The goal is an effective electron mass of 0.291 mₑ, within 0.030 mₑ. The candidates are 13 crystals that contain phosphorus. We calculate them one after the other with r2SCAN, using VASP. For each candidate, the minimum direct gap is known from earlier work. Here are the values.

| candidate | structure | minimum direct gap (eV) |
|---|---|---|
| GaPO4 | I-4 | 5.78 |
| GaIn2As2P | I-4m2 | 0.50 |
| B3SbAsP | Cm | 1.23 |
| Al5GaP6 | P3m1 | 2.62 |
| Ga2BAs2P | Imm2 | 0.91 |
| ZnIn4P4S | R3m | 0.99 |
| Ga3As2P | Cmc2_1 | 1.29 |
| BaPH | R3m | 1.49 |
| Ca2ZnP2 | I4/mmm | 1.49 |
| NaPCO | R3m | 3.41 |
| Na4ZnAsP | R3m | 1.31 |
| Ga4AsP3 | I-42m | 1.83 |
| Al5As2P3 | R3m | 2.65 |

Earlier results for crystals that contain phosphorus show a pattern. Those with a larger minimum direct gap mostly have a larger effective electron mass. This guides our choice.

First we calculate NaPCO. Its effective electron mass is 1.420 mₑ. This is too high. So we pick a crystal with a smaller minimum direct gap: Ga2BAs2P, with 0.91 eV. It gives 0.301 mₑ. This value is close enough to 0.291 mₑ. We have found our crystal.